**Finding the isotropic strain that gives GaAs (zinc blende) a target energy above the undeformed crystal**

For GaAs (zinc blende), the isotropic strain is varied until the energy above the undeformed crystal reaches 11 meV/atom within 2 meV/atom. Each run is an r2SCAN calculation in the unnamed code. The data set covers +0.5, +1, +1.5, +2, +2.5 and +3 % and no intermediate settings.

The first run, at +0.5 %, gives 1 meV/atom. The value so far is too low. Since the energy rises as the crystal is deformed further, the next run uses +2 %, which gives 17 meV/atom.

With the target somewhere between +0.5 % and +2 %, the next choice is +1.5 %, which gives 10 meV/atom. That result is close enough to 11 meV/atom, and the search stops after three runs.